Volume per atom of Pt2Si3 (P6_3/mmc) as a function of biaxial strain in the (0001) plane

The task is to locate the biaxial strain in the (0001) plane for which the volume per atom of Pt2Si3 (P6_3/mmc) equals 16.93 Å³, with a tolerance of 0.04 Å³. All runs use RPBE in VASP 6.6.1. Because the runs were restricted to 0, +0.8, +1.6 and +2.4 %, intermediate settings are not considered here.

The search begins at +0.8 %, where the result is 16.64 Å³.
Given that stretching a crystal usually gives it more volume, and that the present value is too low, the setting +1.6 % follows. Its result is 16.84 Å³.
Since the last step did not go far enough, the setting is moved further in the same direction, to +2.4 %, where the result is 17.04 Å³.
The target 16.93 Å³ falls between the results for +1.6 % and +2.4 %, which are adjacent settings. Both miss the tolerance. Closest: +1.6 %, at 16.84 Å³. A straight line between the two results crosses the target near +1.96 %.